# Finding the biaxial strain in the (0001) plane that gives BN (P6_3/mmc) the wanted minimum direct gap

So here's the problem: for BN (P6_3/mmc), what biaxial strain in the (0001) plane gives a minimum direct gap of 4.28 eV, to within 0.02 eV? We'll work it out with LDA calculations in GPAW. We can only run the calculation at a fixed set of settings, namely -2.4, -1.2, 0, +1.2 and +2.4 %.

We start at 0 % and get 4.42 eV. That's over the target, and a single run doesn't show the direction. So we try -2.4 %, and that gives 4.61 eV. That moved us the wrong way, so we try +1.2 %, on the other side, and get 4.32 eV. That step went the right way, but not far enough, so we go further, to +2.4 %. It gives 4.22 eV. The search stops with no setting found. The two neighbours +1.2 % and +2.4 % bracket the target, 4.28 eV, but both results are outside the tolerance. We report +1.2 % as the closest, at 4.32 eV, and note that a straight line between the two results reaches the target at about +1.7 %.

The runs from the steps above are collected in the table below, in order.

| strain (%) | minimum direct gap (eV) |
|---|---|
| 0 | 4.42 |
| -2.4 | 4.61 |
| 1.2 | 4.32 |
| 2.4 | 4.22 |